The target is a density of 4.55 g/cm³ for CaMnO3 (cubic perovskite), within 0.01 g/cm³. The setting to vary is the pressure. Each run uses PET-OMat-S in UPET 0.3.1. The available settings are 0, 2.5, 5 and 7.5 GPa, and no others.

The first run is at 0 GPa. It gives 4.34 g/cm³. The value so far is too low. We know that pressure raises the density. So the next setting is 2.5 GPa. It gives 4.41 g/cm³.

A linear estimate from the last two runs gives about 7.5 GPa. The closest setting we can use is 7.5 GPa. The result is 4.55 g/cm³. This is within the tolerance of the target value. We stop here after three runs.